# In search of the right strain along [0001] under uniaxial stress: the density of BaSrCaMgSi2O8 (P3m1)

For BaSrCaMgSi2O8 (P3m1), I searched for the strain along [0001] under uniaxial stress that sets its density to 4.449 g/cm³, within 0.008 g/cm³, using PET-OMAD-S in UPET. The settings available to me were limited to -3, -1.5, 0, +1.5 and +3 %.

At 0 %, the result is 4.433 g/cm³. So far the value was too low. It is well established that stretching a crystal usually lowers its density, so the next setting to try was -1.5 %, and it gave 4.472 g/cm³. No available setting meets the target of 4.449 g/cm³ within the tolerance. It sits between the results for -1.5 % and 0 %, which are neighbours, and the nearer one is 0 % at 4.433 g/cm³. Interpolating linearly between the two puts the target at about -0.6 %.